The aim is to find the biaxial strain in the (111) plane at which the volume per atom of Ag (fcc) reaches 18.107 Å³, within 0.030 Å³. Calculations with MACE-MPA-0 in MACE are used to answer this. Runs can be carried out at -1.5, -0.75, 0, +0.75 and +1.5 %, and at no other settings.

At 0 %, the initial calculation yields 18.019 Å³. Given that stretching a crystal usually gives it more volume, and that the present value is too low, the setting +0.75 % follows. Its result is 18.178 Å³. The target 18.107 Å³ falls between the results for 0 % and +0.75 %, which are adjacent settings. Both miss the tolerance. Closest: +0.75 %, at 18.178 Å³. A straight line between the two results crosses the target near +0.42 %.